Here is how I searched 9 films that contain silicon for a work function of 3.33 eV, to within 0.04 eV. Each candidate was calculated separately with r2SCAN in the unnamed code.

Earlier calculations give the mean nearest-neighbour distance for each candidate, as follows:

```
candidate           crystal structure                     film  mean nearest-neighbour distance (Å)
SrSi2(001)                     P4_332                    4.9 Å                                2.610
VMo4Si2Ge(101)                 I4/mcm                    6.5 Å                                2.527
RuSi(001)                       P2_13                    7.0 Å                                2.405
Si3Ge6SnPb2(10-10)               P31m                   18.7 Å                                2.500
PtSi(001)                        Pnma                   11.8 Å                                2.399
MoSiSn(0001)                   P3_212                   11.7 Å                                2.587
Hf13Ti2Si10(101)                    –   8 Å, Ti at the surface                                2.588
TaWSi4(010)                         –   8 Å, Si at the surface                                2.530
Ni2PtIrSi2Ge2(010)                  –  12 Å, Ir at the surface                                2.336
```

From what we already know about films that contain silicon, a smaller work function usually comes with a larger mean nearest-neighbour distance. That guided the next pick.

The first candidate was Hf13Ti2Si10(101). Its work function is 3.90 eV. The result exceeded the target, and a candidate with a larger mean nearest-neighbour distance was chosen, SrSi2(001) at 2.610 Å. This gave 3.31 eV. So this is the crystal I was looking for, and I stopped after two runs.